The aim is to set the biaxial strain in the (0001) plane so that LiAu4 (R-3m) reaches a density of 15.497 g/cm³, to within 0.007 g/cm³. Calculations with PBE in CP2K are used for this. The available settings are -1.5, -1, -0.5 and 0 %. No others can be run.

We start at −1 %. The result is 15.545 g/cm³. The current value is too high. It is known that stretching a crystal usually lowers its density. This points towards 0 %, which gives 15.446 g/cm³. On a straight line through the last two results, the target lies at about −0.52 %. At −0.5 %, the nearest available setting, we get 15.499 g/cm³. That is close enough to 15.497 g/cm³. The search stops after three runs.